At which biaxial strain in the (001) plane does IrRuSiGe (P4mm) have a mean nearest-neighbour distance of 2.5304 Å, within 0.0008 Å? Calculations with PBEsol in VASP 6.6.1 provide the answer. We cannot choose the setting freely, because runs are possible only at -1, -0.5, 0, +0.5 and +1 %.

A first calculation at 0 % yields 2.5383 Å. As stretching a crystal usually moves its atoms apart, and the present value is too high, the search moves towards -1 %. With this setting we obtain 2.5308 Å. Since this lies within the tolerance, no further runs are needed. In total the search took two runs.